# Dependence of the density of SnS2 (Fd-3m) on pressure

The task is to locate the pressure for which the density of SnS2 (Fd-3m) equals 4.532 g/cm³, with a tolerance of 0.020 g/cm³. All runs use PBEsol in VASP 6.6.1. Runs can be carried out at 0, 1, 2 and 3 GPa, and at no other settings.

Starting at 0 GPa, the calculation returns 4.375 g/cm³. Given that pressure raises the density, and that the present value is too low, the setting 2 GPa follows. Its result is 4.574 g/cm³. The runs at 0 GPa and 2 GPa fall on either side of the target. A run at 1 GPa, between them, gives 4.477 g/cm³. The target 4.532 g/cm³ falls between the results for 1 GPa and 2 GPa, which are adjacent settings. Both miss the tolerance. Closest: 2 GPa, at 4.574 g/cm³. A straight line between the two results crosses the target near 1.6 GPa.